Selection from crystals that contain oxygen by band gap

The question was which of 13 crystals that contain oxygen has a band gap of 4.1 eV, within 0.2 eV. The band gap was calculated with PBE+D3 in VASP 6.6.1, for one candidate at a time. The following table lists the mean atomic mass of each candidate, as already known:

<table>
<tr><th>candidate</th><th>mean atomic mass (u)</th></tr>
<tr><td>SbO2 (rutile)</td><td>51</td></tr>
<tr><td>MgZnO2 (R3m)</td><td>30</td></tr>
<tr><td>Na3IO (Pm-3m)</td><td>42</td></tr>
<tr><td>AlInCu2O4 (P-3m1)</td><td>42</td></tr>
<tr><td>Mg3Zn2O5 (I4/mmm)</td><td>28</td></tr>
<tr><td>KBe2BO3F2 (R32)</td><td>17</td></tr>
<tr><td>AlGa3O6 (R3)</td><td>33</td></tr>
<tr><td>LaIn2BiO6 (P-3m1)</td><td>67</td></tr>
<tr><td>Na2InAgO2 (I4mm)</td><td>50</td></tr>
<tr><td>GaCuO2 (P3m1)</td><td>41</td></tr>
<tr><td>SnO2 (P3_121)</td><td>50</td></tr>
<tr><td>AlInO3 (R3c)</td><td>38</td></tr>
<tr><td>CaMg4O5 (Immm)</td><td>22</td></tr>
</table>

Among crystals that contain oxygen, earlier results indicate that the band gap is mostly smaller where the mean atomic mass is higher. This served as a guide in the search.

For AlInO3, the first candidate, the band gap came out as 2.4 eV. To bring the result up, Mg3Zn2O5 was taken next, as its mean atomic mass of 28 u is lower. It gave 2.1 eV. The result for Mg3Zn2O5 moved away from the target, against the rule of thumb, so the mean atomic mass is not all that counts. The search was continued. To bring the result up, KBe2BO3F2 was taken next, as its mean atomic mass of 17 u is lower. It gave 6.2 eV. The last two results, joined by a straight line, reach the target at a mean atomic mass of about 23 u. The candidate nearest to this, CaMg4O5 (22 u), gave 4.2 eV. The target of 4.1 eV is met within the tolerance, so this crystal is the one that was sought.